Finding a crystal with a set formation energy among crystals of three elements

We searched 12 crystals of three elements for one with a formation energy of -2.57 eV/atom (within 0.10 eV/atom). Candidates were calculated one after another with r2SCAN in VASP.

Values of mean nearest-neighbour distance for all candidates were available from earlier calculations:

| candidate | structure | mean nearest-neighbour distance (Å) |
|---|---|---|
| AuPdPb4 | I422 | 3.017 |
| MgCd3Cu8 | P-4m2 | 2.605 |
| WMo2N3 | Cm | 2.166 |
| Li3SbTe4 | Cmmm | 2.985 |
| HfWO5 | C2 | 1.896 |
| AlTlCl4 | I4/mcm | 2.508 |
| ZnAgF3 | Pnma | 2.107 |
| Mg5TeS4 | I4/m | 2.542 |
| VCrO4 | Cmcm | 1.754 |
| Pb5SeS4 | C2/m | 2.987 |
| MgBe3O4 | I-42m | 1.696 |
| CoCu2S4 | Imma | 2.256 |

The choice followed earlier results for crystals of three elements, in which a larger mean nearest-neighbour distance was mostly accompanied by a higher formation energy. The first candidate was CoCu2S4, and its formation energy came out as -0.32 eV/atom. Too high. The next candidate, VCrO4, had a smaller mean nearest-neighbour distance of 1.754 Å and came out at -2.50 eV/atom. The result was within the tolerance, and the search ended with this crystal.